At what biaxial strain in the (001) plane does In2Ge2O7 (Fd-3m) reach an in-plane stress of −7.998 GPa, to within 0.800 GPa? To find out, we run PET-OMat-S calculations in UPET 0.3.1 at several settings. The set of settings that can be run is fixed to -2, -1, +1 and +2 %.

We start at −1 % and get −4.069 GPa.

Running −2 % next gives −8.440 GPa. This setting was chosen because the value was too high and more stretching needs more tensile stress.

That meets the target: at −2 %, the value is −8.440 GPa. The search took two runs.